### Biaxial strain in the (0001) plane and the mean nearest-neighbour distance of ZnGeAsP (R3m)

Target: a mean nearest-neighbour distance of 2.384 Å within 0.001 Å for ZnGeAsP (R3m). Variable: biaxial strain in the (0001) plane. Calculations: PET-OMAD-S, UPET. Runs can be made only at -1, 0, +1 and +2 %.

Run 1 (0 %): 2.371 Å. The value is too low. Given that stretching a crystal usually moves its atoms apart, the appropriate next setting is +1 %. The run with +1 % gives 2.379 Å. The linear estimate is about +1.6 %, and the nearest setting available is +2 %. It gives 2.384 Å. The result lies within the tolerance around the target 2.384 Å. The search stops after three runs.